The aim is to find, among 8 crystals of space group P4/nmm, a crystal whose c-axis phonon-limited resistivity at 300 K is 52 μΩ cm to within 4 μΩ cm. Candidates are calculated one after another using PBEsol in the unnamed plane-wave code.

For each candidate, the Drude plasma energy has already been calculated. These values are as follows.

\begin{tabular}{lr}
\hline
candidate & Drude plasma energy (eV) \\
\hline
RhRu & 9.00 \\
LiAlSi & 2.32 \\
PtRu & 7.52 \\
YTiSn & 2.43 \\
LaGaRu & 2.56 \\
TiVSi & 3.83 \\
NiIrGe & 3.56 \\
LaRuSi & 3.58 \\
\hline
\end{tabular}

For crystals of space group P4/nmm, previous results indicate that the c-axis phonon-limited resistivity at 300 K is mostly lower where the Drude plasma energy is higher. The choice of candidates is guided accordingly.

For the first candidate, PtRu, the c-axis phonon-limited resistivity at 300 K comes out as 14 μΩ cm. The value lies below the target. Moving to a lower Drude plasma energy, the next choice is TiVSi (Drude plasma energy: 3.83 eV), with the result 50 μΩ cm. This is the crystal that was sought, and the search ends here.